Finding a crystal with a given change in volume per atom among point defects in crystals that contain titanium

Which of 11 point defects in crystals that contain titanium has a change in volume per atom of 0.7 %, within 0.1 %? We calculated the change in volume per atom one candidate at a time with PBE+D3(BJ) in VASP. For each candidate the distance to the site's neighbours is already known from earlier calculations:

\begin{tabular}{lrrr}
\hline
candidate & crystal structure & defect & mean distance to neighbours (Å) \\
\hline
TiSnS4 & P-3m1 & 6.25\% Cl & 2.7016 \\
TiSn2S6 & C2/m & Al-doped, cell of 27 atoms & 2.4365 \\
ZrTiSn2S8 & P3m1 & 4.17\% P & 2.4680 \\
ZrTiTe4 & P2/m & Hf-doped, cell of 24 atoms & 2.8561 \\
ZrTi2SnS8 & C2/m & 6.25\% Cl & 2.6836 \\
TiS2 & CdI2 type & Sb-doped, +1.5\% biaxial strain in the (0001) plane, cell of 27 atoms & 2.8387 \\
ZrTiSe2S2 & P3m1 & Br-doped, −3\% biaxial strain in the (0001) plane, cell of 24 atoms & 2.7278 \\
TiPt2Se4S2 & P3m1 & 25\% As & 2.4762 \\
Ti2Pt3Se10 & P-3m1 & 16.7\% Al & 2.5518 \\
Hf4TiSe10 & C2/m & 25\% Bi & 2.8921 \\
TiPtSe4 & P-3m1 & Ta-doped, cell of 24 atoms & 2.6031 \\
\hline
\end{tabular}

For point defects in crystals that contain titanium, earlier results show a larger change in volume per atom mostly where the distance to the site's neighbours is larger, so this trend guides the search. We started with TiPt2Se4S2 with 25% As, which gives −2.0 %. As this falls short of the target, we moved to TiSnS4 with 6.25% Cl, a crystal with a larger distance to the site's neighbours (2.7016 Å), which gives −0.1 %. A linear estimate from the last two results points to a distance to the site's neighbours of about 2.7965 Å. Among those left, Sb-doped TiS2 (2.8387 Å) is closest, with a result of 0.6 %. This lies within the tolerance around the target of 0.7 %, so this crystal is the one sought, found after three runs.